Using the biaxial strain in the (001) plane to reach a given mean nearest-neighbour distance for AuPtGe7Sn (P1)

Using UPET with PET-MAD-S 1.6, we search for the biaxial strain in the (001) plane at which the mean nearest-neighbour distance of AuPtGe7Sn (P1) equals 2.6053 Å within 0.0020 Å. Calculations can only be run at the following settings: -4.5, -3, -1.5 and 0 %.

A first run at 0 % yields 2.6282 Å. At this stage the value is too high. We know that stretching a crystal usually moves its atoms apart, so we move to −1.5 % and obtain 2.6172 Å. From a straight line through the two most recent points, the target lies near −3.1 %. At −3 %, the nearest available setting, the result is 2.6060 Å. This is within the tolerance, so the search stops here.